The aim is to find which of 14 crystals that contain oxygen has a maximum zone-centre phonon frequency without LO shift of 1004 cm⁻¹ within 20 cm⁻¹. Calculations with SevenNet-0 in SevenNet treat the candidates one after the other. Earlier calculations provide the mean nearest-neighbour distance of each candidate, listed in the following table.

```json
[
  {"candidate": "ScAgO2 (R-3m)", "mean nearest-neighbour distance (Å)": 2.110},
  {"candidate": "Mg2GaIn3O8 (R-3m)", "mean nearest-neighbour distance (Å)": 2.071},
  {"candidate": "Zn2CuO3 (Cm)", "mean nearest-neighbour distance (Å)": 1.984},
  {"candidate": "HfSi2SnO8 (I-4m2)", "mean nearest-neighbour distance (Å)": 1.725},
  {"candidate": "ZrZnO3 (R-3)", "mean nearest-neighbour distance (Å)": 2.065},
  {"candidate": "KBiO3 (R-3c)", "mean nearest-neighbour distance (Å)": 2.265},
  {"candidate": "HfRuPb2O6 (P4/mmm)", "mean nearest-neighbour distance (Å)": 2.185},
  {"candidate": "Zn4SiSnO8 (C2/m)", "mean nearest-neighbour distance (Å)": 1.924},
  {"candidate": "KLaTi2O6 (Pmm2)", "mean nearest-neighbour distance (Å)": 2.066},
  {"candidate": "Al3Si5N9O (Pbcm)", "mean nearest-neighbour distance (Å)": 1.735},
  {"candidate": "ZrSiGe2O6 (Pmm2)", "mean nearest-neighbour distance (Å)": 1.863},
  {"candidate": "Si3SnO8 (C2)", "mean nearest-neighbour distance (Å)": 1.655},
  {"candidate": "LaLuSc2O6 (P-3m1)", "mean nearest-neighbour distance (Å)": 2.123},
  {"candidate": "BaSrZrSnO6 (Pmmm)", "mean nearest-neighbour distance (Å)": 2.258}
]
```

The choice of candidates follows a trend seen in earlier results for crystals that contain oxygen. In these, a larger mean nearest-neighbour distance usually comes with a lower maximum zone-centre phonon frequency without LO shift.

Our first calculation, for KLaTi2O6, gives 686 cm⁻¹. A smaller mean nearest-neighbour distance should raise the result, so we calculate Al3Si5N9O, with 1.735 Å, and find 1248 cm⁻¹. A linear estimate from the last two results places the target near a mean nearest-neighbour distance of 1.879 Å. The nearest remaining candidate, ZrSiGe2O6 with 1.863 Å, yields 1001 cm⁻¹. This makes it the crystal sought, and the search stops here.